Target mean nearest-neighbour distance of Ga3AlN4 (Pm): scan over biaxial strain in the (001) plane

We searched for the biaxial strain in the (001) plane that brought the mean nearest-neighbour distance of Ga3AlN4 (Pm) to 1.902 Å, within 0.001 Å, using PBEsol calculations in VASP 6.6.1. Runs were limited to -3, -2, -1 and 0 %, and the answer was sought among these settings only.

The first run, at 0 %, gave 1.918 Å. The result was too high, and it is known that stretching a crystal usually moves its atoms apart. The search therefore moved to -2 %, which gave 1.902 Å. This was close enough to the target, and we stopped the search at that point.